**Target density for AlIn2Sb2As (P3m1): search over biaxial strain in the (0001) plane**

The biaxial strain in the (0001) plane is sought at which AlIn2Sb2As (P3m1) has a density of 4.962 g/cm³, to within 0.010 g/cm³. The density is calculated with MACE-MPA-0 using MACE 0.3.16. Runs can be performed at -1.6, -0.8, 0, +0.8 and +1.6 %, and at no other setting.

At -1.6 %, the first run yields 5.152 g/cm³. It is known that stretching a crystal usually lowers its density. As the value was too high, the search moved to -0.8 %, and the result was 5.096 g/cm³. A straight line through the last two runs reaches the target at about +1.11 %. The nearest available setting is +0.8 %, which gives 4.984 g/cm³. The last step went in the right direction but not far enough. The next run, further on at +1.6 %, gives 4.929 g/cm³. The target of 4.962 g/cm³ falls between the results for +0.8 % and +1.6 %, which are neighbouring settings. Both results miss it by more than the tolerance. The nearest is +0.8 %, which gives 4.984 g/cm³. On a straight line between the two, the target corresponds to roughly +1.12 %.